The search covers 14 films that contain tantalum, looking for a surface energy of 2.252 J/m² within 0.070 J/m², and each candidate is calculated individually with MACE-MPA-0 in MACE 0.3.16. The table below lists the mean nearest-neighbour distance for each candidate, taken from earlier calculations.

| candidate | crystal structure | film | mean nearest-neighbour distance (Å) |
|---|---|---|---|
| TaNb5N6(10-10) | P-62m | 13.3 Å | 2.18 |
| TaNi2(110) | I4/mmm | 4.5 Å | 2.46 |
| TaAlO4(100) | I-4m2 | 3.8 Å | 1.87 |
| TaNb2CN2(110) | I4mm | 4.4 Å | 2.14 |
| LaTaO4(100) | I-4m2 | 10.0 Å | 2.02 |
| TaNbC2(110) | P4/mmm | 4.5 Å | 2.14 |
| TaNbW3(110) | I4mm | 9.1 Å | 2.71 |
| TaAlRu2(110) | P4/mmm | 6.6 Å | 2.65 |
| TaNb2Ru9(0001) | P-3m1 | 20.0 Å | 2.70 |
| ScTaO4(110) | I4_1md | 9.5 Å | 1.95 |
| TaSiC2(11-20) | R3m | 4.8 Å | 1.89 |
| TaWGe4(100) | Cmmm | 7.1 Å | 2.70 |
| Ta2NbGe6(001) | C222 | 6.8 Å | 2.71 |
| TaMn2Al(110) | Heusler | 6.3 Å | 2.57 |

Earlier results for films that contain tantalum show that those with a larger mean nearest-neighbour distance mostly have a higher surface energy, which helps guide the choice of the next candidate. First up is TaNbC2(110), with a result of 1.857 J/m². Being too low, this calls for a candidate with a mean nearest-neighbour distance that is larger. TaNi2(110), at 2.46 Å, gives 1.867 J/m². The value falls short, so the next choice is TaNb2Ru9(0001), whose mean nearest-neighbour distance of 2.70 Å is larger. Its result is 2.231 J/m². Since this meets the target value 2.252 J/m², the search is finished.